Suppose we need the volume per atom of Ga2AsP (P-4m2) to be 21.99 Å³, to within 0.05 Å³. At which biaxial strain in the (001) plane does that happen? Calculations with WC in GPAW can tell us. Before you choose, check which settings are available. The calculations exist only for -2, -1, 0, +1 and +2 %.

To begin, a run at 0 % yields 21.77 Å³.
So far the value is too low. Since stretching a crystal usually gives it more volume, the next setting should lie on the side this points to, so we try +2 %. It gives 22.21 Å³.
From the last two runs, a linear estimate puts the target at roughly +1.0 %. We take +1 %, the nearest available setting, and obtain 21.99 Å³.
Since this lies within the tolerance, no further runs are needed.